The question for Si3SnO8 (R3m) is which pressure gives a lattice parameter c of 27.1174 Å within 0.0100 Å. Runs with LDA in VASP settle it. We can run the calculation at 0, 2.5, 5 and 7.5 GPa, but not at any other setting.

At 0 GPa, the first result is 27.3252 Å. So far the result is too high. It is known that pressure usually shortens the lattice parameters. This points to 5 GPa as the next setting, which yields 27.1213 Å. This is within the tolerance, so the search stops here.